What strain along [010] under uniaxial stress puts the volume per atom of MnCuO2 (C2/m) at 11.301 Å³? Within 0.006 Å³ is good enough. We try settings one by one with PBEsol in Quantum ESPRESSO 7.5. The choices are -1.5, -0.75, 0, +0.75 and +1.5 %. Those are the only settings we can run.

The first run is at +1.5 %, and it gives 11.340 Å³. Right now we are too high. Here is the physics: stretching a crystal usually gives it more volume. That points to +0.75 %. The result is 11.313 Å³. The value moved toward the target but stopped short. So we try −0.75 %, further along. It gives 11.226 Å³. We know it's between −0.75 % and +0.75 %. Try 0 %. That gives 11.281 Å³. We cannot meet the target of 11.301 Å³ with any setting. The two neighbours 0 % and +0.75 % bracket it. Each one misses. The closer one is +0.75 %, at 11.313 Å³. Straight-line interpolation gives about +0.47 %.